We look for the thickness of a hydrogen-capped film with (10-11) faces at which the minimum direct gap of C (P6_3/mmc) reaches 2.457 eV, within 0.050 eV, using PBE in VASP 6.6.1. Only the settings 4.8, 8.7, 12.5 and 16.4 Å are available for runs.

At 12.5 Å, the first result is 2.208 eV.
Too low so far. To find the right direction, a second run at 8.7 Å is made, giving 2.438 eV.
This lies within the tolerance of the target, so the search ends after two runs.